This section looks for the biaxial strain in its plane that brings the band gap of Sb4Se3S3 (single layer) to 0.917 eV within 0.009 eV. Each run is a PBEsol calculation in VASP 6.6.1. You can pick from 0, +1, +2 and +4 %, and no other settings are possible for the runs.

We start at 0 % and get 0.937 eV.

The first run, at the outermost setting, gave a value that is too high. With that, the search can only move in one direction. Next comes +1 %, with a result of 0.892 eV. No available setting hits the target. The settings 0 % and +1 % are neighbours, and 0.917 eV falls between their results without either coming close enough. The best we have is 0 %, which gives 0.937 eV. Interpolating linearly between them, the target would be reached at about +0.4 %.